At which pressure does the band gap of ZnTe (P6_3mc) reach 2.2 eV, within 0.1 eV? Calculations with r2SCAN in the unnamed plane-wave code answer this. At settings other than 0, 1, 2 and 4 GPa, no runs can be done.

The search begins at 0 GPa, with a result of 1.8 eV. Starting from an extreme setting gave a value that was too low. That leaves settings on one side only, and 1 GPa comes next, with a result of 1.9 eV. Drawing a straight line through the last two points puts the target near 4.0 GPa, so 4 GPa comes next and gives 2.2 eV. The target of 2.2 eV is met within the tolerance, and the search is complete after three runs.